A search over biaxial strain in the (001) plane for a chosen volume per atom of ZrHfO4 (P2_1)

The aim was to find the biaxial strain in the (001) plane at which the volume per atom of ZrHfO4 (P2_1) reached 11.57 Å³, within 0.02 Å³. This was done with CHGNet 0.3.0+D3(BJ) calculations in the chgnet package. The calculations were restricted to the settings -3.6, -2.4, -1.2 and 0 %, and no other values were accessible.

A first run was made at 0 % and gave 11.74 Å³.

Because stretching a crystal usually gives it more volume, and the value obtained so far was too high, the appropriate next setting was −1.2 %. It gave 11.65 Å³.

A straight line through the last two runs reached the target at about −2.3 %. The nearest available setting was −2.4 %, which gave 11.56 Å³.

The result lay within the tolerance of the target, so the search for 11.57 Å³ was complete after three runs.